Locating the strain along [110] under uniaxial stress at which BeSe (zinc blende) attains a required uniaxial stress

Using tblite 0.8.0 with GFN1-xTB, we determined which strain along [110] under uniaxial stress brings the uniaxial stress of BeSe (zinc blende) to -4.161 GPa, allowing a deviation of 0.400 GPa. Runs are available at -2.4, -1.2, +1.2 and +2.4 % and at no other settings.

A calculation at -1.2 % gives a value of -2.126 GPa.

Given that more stretching needs more tensile stress, and that the value found so far is too high, the search continues at -2.4 %. The result there is -4.407 GPa. This meets the target within the tolerance, and the search is therefore complete.